Among 16 crystals that contain lithium, a crystal with a bulk modulus of 82.85 GPa (tolerance 4.00 GPa) is sought. Candidates are calculated one after the other with PET-OMat-S using UPET 0.3.1.

The table below lists the candidates together with their mean nearest-neighbour distance, as obtained in earlier calculations.

| candidate | mean nearest-neighbour distance (Å) |
|---|---|
| Li12WMoN8 (P-4m2) | 1.9759 |
| Li12MoTeN8 (P-4m2) | 1.9957 |
| Li2P2C (I4/mmm) | 2.0305 |
| Li2InBS4 (I-4) | 2.1440 |
| Li3Hg (Fm-3m) | 2.8266 |
| Li3Cu (Cu3Au type) | 2.7706 |
| LiAl2Rh (Heusler) | 2.6111 |
| Li2TaNbO6 (R-3) | 1.9985 |
| SrLi2PbH6 (P4/mmm) | 2.0424 |
| K2LiP (Cmcm) | 2.8872 |
| LiTiC2O6 (R32) | 1.4729 |
| Li3Sb (Fm-3m) | 2.8367 |
| Li2GaInO4 (C2/m) | 2.0669 |
| NaLiIn2Se4 (C222_1) | 2.6311 |
| LiAg2 (P-3m1) | 2.7661 |
| Li2FeSiO4 (I-42m) | 1.7869 |

Among crystals that contain lithium, those with a larger mean nearest-neighbour distance have mostly been found to have a lower bulk modulus. The choice is guided accordingly. For Li12MoTeN8, the first candidate, a bulk modulus of 78.16 GPa is calculated. Since the result is too low, a smaller mean nearest-neighbour distance is required. The candidate Li12WMoN8 (1.9759 Å) gives 82.01 GPa. The target, 82.85 GPa, is met by this crystal, which is therefore the one sought.